Here is the search for a volume per atom of 26.366 Å³, within 0.300 Å³, among 11 crystals of space group F-43m that contain selenium. Each candidate was calculated in turn with r2SCAN in the unnamed plane-wave code.

Here are the known values of the mean atomic mass for all the candidates.

| candidate | mean atomic mass (u) |
|---|---|
| In5AuSe8 | 100.20 |
| Ta4GaTe4Se4 | 124.60 |
| Cu8SeO3 | 52.94 |
| Ga5CuSe8 | 74.57 |
| Cu8Se3O | 63.44 |
| Ta4AlTe4Se4 | 121.31 |
| LiAlNi4Se8 | 64.32 |
| LiScCo4Se8 | 65.67 |
| LiInCo4Se8 | 70.66 |
| Ta4InTe4Se4 | 128.07 |
| Al5CuSe8 | 59.30 |

Among crystals of space group F-43m that contain selenium, a higher mean atomic mass has mostly gone with a larger volume per atom in earlier results. That steered which candidate I picked next. I started with Cu8SeO3, which gave 15.158 Å³. Too low, so I picked Ta4InTe4Se4, whose mean atomic mass of 128.07 u is higher. Its result was 26.443 Å³. That matches the target of 26.366 Å³, so the search among the crystals ended here after two runs.